To locate the strain along [010] under uniaxial stress that brings the mean nearest-neighbour distance of Si3GeSn2 (Imm2) to 2.502 Å (tolerance 0.001 Å), we carried out a series of PBE calculations with CP2K 2026.2. Calculations are available only at the following settings: -1.5, 0, +1.5 and +3 %.

The search started at +3 % with a result of 2.507 Å. It is known that stretching a crystal usually moves its atoms apart. As the value so far was too high, the search moved to 0 %, where the result was 2.502 Å. The tolerance is thus satisfied, and the search terminates after two runs.